Here the task is to find, among 9 crystals of space group P3m1, a crystal with a band gap of 3.87 eV, within 0.10 eV. The band gap is calculated in VASP 6.6.1 with HSE06, candidate by candidate.

Earlier calculations give the mean nearest-neighbour distance of each candidate, as listed below.

\begin{tabular}{lr}
\hline
candidate & mean nearest-neighbour distance (Å) \\
\hline
ZnBePbSe3 & 2.43 \\
TiSi3O8 & 1.62 \\
MgBeHg2Te4 & 2.68 \\
Al3Ga2InSb6 & 2.68 \\
Al3Ga2InP6 & 2.38 \\
Al3Ga2InAs6 & 2.47 \\
Al3Ga2InN6 & 1.92 \\
Ga6SbAs4P & 2.45 \\
SiSn3O8 & 1.78 \\
\hline
\end{tabular}

The choice of candidates rests on earlier results for crystals of space group P3m1: in these, a larger mean nearest-neighbour distance usually comes with a smaller band gap.

First, Al3Ga2InP6 is calculated. Its band gap comes out as 1.96 eV. To raise the value, a crystal with a smaller mean nearest-neighbour distance is needed. Al3Ga2InN6, with 1.92 Å, gives 2.61 eV. The value falls short of the target, so the search moves to a smaller mean nearest-neighbour distance, taking TiSi3O8 (1.62 Å). Its result is 6.13 eV. By a linear estimate, a mean nearest-neighbour distance of about 1.81 Å should meet the target. Among the remaining crystals, SiSn3O8 lies nearest with 1.78 Å. Its result is 3.91 eV. This crystal meets the target, and the search ends after four runs.